**Cr3Ge (Pm-3n): mean nearest-neighbour distance as controlled by strain along [110] under uniaxial stress**

The question addressed here is what strain along [110] under uniaxial stress gives Cr3Ge (Pm-3n) a mean nearest-neighbour distance of 2.3564 Å, to within 0.0010 Å. Each step is a calculation with PBE, carried out in VASP 6.6.1. The available settings are limited to -3, -2, -1 and 0 %.

At -2 %, the starting point, the result is 2.3394 Å. It is known that stretching a crystal usually moves its atoms apart. As the value at this point was too low, 0 % was chosen next and returned 2.3558 Å. That lies close enough to 2.3564 Å, and the search stops after two runs.